**On locating a prescribed elastic constant C12 among crystals with the zinc-blende structure**

The following question is considered: which of 12 crystals with the zinc-blende structure has an elastic constant C12 of 64.81 GPa, within 3.00 GPa? The elastic constant C12 is obtained with PET-MAD-S 1.6+D3(BJ) in UPET, one candidate after another. The volume per atom of each candidate is known from earlier calculations and is listed in the table below.

\begin{tabular}{lr}
\hline
candidate & volume per atom (Å³) \\
\hline
InP & 25.35 \\
GaP & 19.92 \\
ZnO & 11.67 \\
CdSe & 28.37 \\
GaSb & 28.41 \\
GeC & 11.81 \\
ZnTe & 27.99 \\
ZnSe & 22.34 \\
AlAs & 22.58 \\
HgSe & 29.28 \\
ZnS & 19.27 \\
HgS & 25.71 \\
\hline
\end{tabular}

The selection makes use of the observation, from earlier results for crystals with the zinc-blende structure, that a larger volume per atom is mostly accompanied by a lower elastic constant C12. As the first candidate, ZnSe is taken. Its elastic constant C12 comes out as 50.52 GPa. To raise the result, a crystal with a smaller volume per atom is required, and GaP, with 19.92 Å³, is selected. It gives 58.40 GPa. A straight line through the last two points meets the target at a volume per atom of about 17.95 Å³. The candidate nearest to this among those left is ZnS (19.27 Å³), which gives 64.25 GPa. Since this value lies within the tolerance, the crystal is identified as the one that was sought, three runs having been made in all.